At which biaxial strain in the (0001) plane does the volume per atom of Cu7Mo6 (R-3m) reach 13.18 Å³, within 0.02 Å³? We answer this with LDA calculations in SIESTA 5.4.2. Only the settings 0, +1, +2 and +3 % are available, so the search is limited to these values.

We start at 0 % and get 12.69 Å³. So far the result is too low. We know that stretching a crystal usually gives it more volume, so the next run uses +2 %. It gives 13.01 Å³.

A linear estimate based on the last two runs gives +3.1 %. Next is +3 %, the closest available setting, with a result of 13.17 Å³. This is within the tolerance, so the search ends here.

The table below lists all runs described above, in the order in which they were made.

```
strain (%),volume per atom (Å³)
0,12.69
2,13.01
3,13.17
```